Among 11 crystals of three elements, one with a band gap of 1.38 eV is sought, within 0.10 eV. The candidates are calculated one by one with B3LYP in VASP. Before these calculations, all structures had been relaxed with PBE+D3(BJ). The table below gives the known mean atomic mass of every candidate.

```
candidate,mean atomic mass (u)
MgTiO3 (P4mm),24
GeSeS (Ima2),61
AlIn3Se4 (P3m1),86
Sb3As5O12 (P1),47
Hf4Se3S5 (Cm),93
Hf2SeS3 (P3m1),89
Hf2Se3S (P3m1),104
Mo2Se3S (P-3m1),77
Bi6TeSe5 (P3m1),148
MgGeO3 (P4mm),29
CdHgI4 (P-4m2),137
```

The choice of candidate relies on earlier results for crystals of three elements. In those results, the band gap is mostly smaller where the mean atomic mass is higher.

For Hf4Se3S5, the first candidate, the band gap is 1.65 eV.

This is too high. So a crystal with a higher mean atomic mass is next: Hf2Se3S, with 104 u. It gives 1.43 eV.

This crystal reaches 1.38 eV within the tolerance. The search stops here.